Among 12 crystals of four elements, the search is for a crystal with a maximum zone-centre phonon frequency without LO shift of 298.9 cm⁻¹, within 20.0 cm⁻¹, and the candidates are taken one by one and calculated with PET-MAD-S 1.6+D3(BJ) using UPET 0.3.1.

The bulk modulus of each candidate, known from earlier calculations, is listed in the following table.

| candidate | structure | bulk modulus (GPa) |
|---|---|---|
| AlGaInSb3 | P3m1 | 48.1 |
| W2Mo2TeSe7 | P3m1 | 41.3 |
| GaInAsN | P3m1 | 93.4 |
| CaAlBiO | P6_3mc | 56.4 |
| KGaTeS | R3m | 28.2 |
| Sc3Al4InN8 | R-3m | 229.2 |
| Cd6TeSe2S3 | Cm | 53.5 |
| ScBi2SbTe6 | Cm | 30.3 |
| K4Ag2BiAs | Amm2 | 20.9 |
| Ga6TeSe3S2 | Cm | 30.8 |
| ScSbTeSe2 | R3m | 39.8 |
| Rb4SrSe2F2 | P4/mmm | 13.3 |

Earlier results for crystals of four elements show that those with a higher bulk modulus mostly have a higher maximum zone-centre phonon frequency without LO shift, and this trend guides the choice of candidates. For the first candidate, GaInAsN, the result is 646.2 cm⁻¹. With the value too high, the next choice is Rb4SrSe2F2, which has a lower bulk modulus of 13.3 GPa and gives 258.4 cm⁻¹. From a straight line through the last two results, the target should correspond to a bulk modulus of roughly 21.7 GPa, and the nearest remaining candidate, K4Ag2BiAs with 20.9 GPa, gives 207.0 cm⁻¹. The outcome for K4Ag2BiAs goes against the rule of thumb, since it lies further from the target, and so the bulk modulus cannot be all that matters. The search carries on. Because the value is below the target, AlGaInSb3 is tried next, since its bulk modulus of 48.1 GPa is higher. It returns 318.7 cm⁻¹. This crystal thus meets the target of 298.9 cm⁻¹, which concludes the search.